Objective: a density of 2.38 g/cm³ ± 0.40 g/cm³ among 11 crystals of two elements. Method: PBE in VASP, one candidate per run.

The mean atomic mass is already known for all candidates and is listed as follows.

```
candidate         mean atomic mass (u)
Ta4Ga (Im-3m)                   158.70
BiP (rock salt)                 119.98
HBr (Fmmm)                       40.46
SiP5 (F-43m)                     30.49
InTe2 (I4/mmm)                  123.34
Ba3C2 (P4/mbm)                   87.20
W3N2 (P1)                       115.91
Cs2Cl (Pnnm)                    100.42
Cs3In (I4/mmm)                  128.39
BiSe (rock salt)                143.98
Sn3As (R-3m)                    107.76
```

For crystals of two elements, earlier results link a higher mean atomic mass to a mostly higher density. The next candidate is chosen on that basis.

Run 1: BiP, 7.97 g/cm³. Above target. The next candidate, HBr, has a lower mean atomic mass of 40.46 u and returns 2.57 g/cm³. This is the crystal that was looked for, and the search ends.